Locating the biaxial strain in the (001) plane at which Si2GeSn (P-4m2) reaches a target longitudinal speed of sound

For Si2GeSn (P-4m2), we vary the biaxial strain in the (001) plane until the longitudinal speed of sound matches 5.532 km/s within 0.007 km/s. All runs use PBEsol in Quantum ESPRESSO 7.5. The available settings are limited to -1.5, -1, -0.5 and 0 %.

A first run at 0 % gives a value of 5.519 km/s. The result at the extreme setting lies below the target, which leaves settings on a single side. Of these, -1 % is the next to run, and it returns 5.583 km/s.

The target lies between the results at -1 % and 0 %, so we next run -0.5 %, which lies between them. It gives 5.553 km/s. The target of 5.532 km/s falls between the results of the adjacent settings -0.5 % and 0 %. Both miss the tolerance, so the search finds no suitable setting. The best of the two is 0 %, which gives 5.519 km/s, and a straight line between the results meets the target at about -0.19 %.